Reaching a chosen band gap in Pb2SeS (single layer) by adjusting biaxial strain in its plane

Calculations with PBEsol in Quantum ESPRESSO 7.5 are used to determine the biaxial strain in its plane at which the band gap of Pb2SeS (single layer) comes to 1.335 eV, within a tolerance of 0.008 eV. The settings available for the runs are limited to -1.5, -0.75, 0, +0.75 and +1.5 %.

We begin at 0 %, where the calculation yields 1.250 eV. So far the value is below the target. To learn which way to go, we make a second run at +0.75 %, and it returns 1.290 eV. The linear estimate based on the two most recent runs is about +1.59 %. Since +1.5 % is the nearest setting available, we calculate there and find 1.340 eV. The result is close enough to the target value of 1.335 eV to fall within the tolerance, and the search is complete after three runs.